**Which of the crystals of space group Imm2 that contain nickel has the Young's modulus I want?**

I look for a Young's modulus of 177 GPa, within 6 GPa, among 10 crystals of space group Imm2 that contain nickel. The calculations are done with SevenNet-l3i5 in SevenNet, one crystal at a time. I start from the formation energy of the candidates, which is known from earlier calculations:

```
candidate    formation energy (eV/atom)
FeCoNi                           −0.079
CoNiPt                           −0.052
Fe3NiB4                          −0.364
CoNiIrSi6                        −0.457
CoNiCu                            0.068
NiRu5Si3Ge3                      −0.375
Co3Ni                            −0.028
TiCoNiSi6                        −0.380
CoNiPtSi6                        −0.434
FeCoNiSi6                        −0.470
```

I rely on a pattern seen earlier for crystals of space group Imm2 that contain nickel: those with a higher formation energy mostly show a higher Young's modulus. My first choice is FeCoNiSi6, with a result of 87 GPa. The result is too low. The next candidate should have a higher formation energy, so I take FeCoNi, with −0.079 eV/atom, and obtain 183 GPa. The result lies within the tolerance of the target, which makes this the crystal I wanted.